This part records a search among 9 crystals that contain yttrium for an effective hole mass of 0.434 mₑ, within 0.060 mₑ. Each candidate was calculated on its own with revPBE in FLEUR MaX-R8.1. The geometries were relaxed with PBE in a separate step before I ran these calculations. For reference, this table shows the band gap of each candidate from earlier calculations.

| candidate | band gap (eV) |
|---|---|
| LuYO3 (P3m1) | 4.27 |
| LaYAl2O6 (P-3m1) | 3.52 |
| YTlSeS (R3m) | 1.48 |
| YScAlN3 (C2/c) | 0.64 |
| Y2ZnO4 (R3m) | 2.41 |
| YScAl2O6 (R32) | 4.03 |
| LuYAl2O6 (P-3m1) | 3.58 |
| Y2ScAlN4 (P2/m) | 0.35 |
| YGaP2 (P-4m2) | 0.35 |

For crystals that contain yttrium, the earlier data suggest a pattern: the band gap and the effective hole mass mostly rise together. So when I needed a larger effective hole mass, I looked at candidates with a larger band gap.

The first candidate was LaYAl2O6. Its effective hole mass came out as 1.834 mₑ. Since the result was too high, the next candidate needed a smaller band gap. I chose YScAlN3, with 0.64 eV, and got 0.402 mₑ. This crystal is the one I was looking for, so the search ends here.